## Which of the crystals that contain indium meets a minimum direct gap target

The search covers 10 crystals that contain indium. Sought: a minimum direct gap of 2.363 eV within 0.100 eV, calculated with mBJ in VASP, one candidate per run. The crystal structures were relaxed beforehand with r2SCAN. The table gives the known mean atomic mass of each candidate.

| candidate | mean atomic mass (u) |
|---|---|
| Sc2GaInS6 (P-6m2) | 47 |
| MgZn2GaInO6 (Pm) | 40 |
| GaInAs2 (P3m1) | 84 |
| InGaZnO4 (R3m) | 45 |
| AlGaInAs3 (P3m1) | 73 |
| YScInN3 (Cm) | 48 |
| InGe3H3O6 (R3m) | 33 |
| In3Sb2As (Imm2) | 110 |
| In2TeSe (Fmmm) | 109 |
| YAlIn2N4 (Pmm2) | 50 |

The choice of candidate relies on earlier results for crystals that contain indium, in which a higher mean atomic mass mostly came with a smaller minimum direct gap.

1. The first candidate, In3Sb2As, gives 0.216 eV.
2. Being below the target, this result points to a crystal with a lower mean atomic mass. YAlIn2N4, whose mean atomic mass is 50 u, gives 1.396 eV.
3. A lower mean atomic mass should raise the result. Candidate InGe3H3O6 (33 u) gives 3.157 eV.
4. The last two results, joined by a straight line, place the target near a mean atomic mass of 41 u. Of the remaining candidates, MgZn2GaInO6 (40 u) is closest. Result 2.386 eV.

This crystal is the one sought. Search complete.